The question here is at which share of Li replaced by Na the volume per atom of LiH (rock salt) reaches 13.841 Å³, within 0.300 Å³. We answer it with PBEsol calculations in GPAW. Only the settings 0, 25, 50, 75 and 100 % were available for the runs.

A first calculation at 50 % gives a value of 11.075 Å³. This is too low, and a single run does not show which way to go. A second run at 0 % gives 8.011 Å³. A straight line through the last two runs reaches the target at about 95 %. The nearest available setting is 100 %, which gives 13.634 Å³. This is within the tolerance, and the search ends with three runs in total.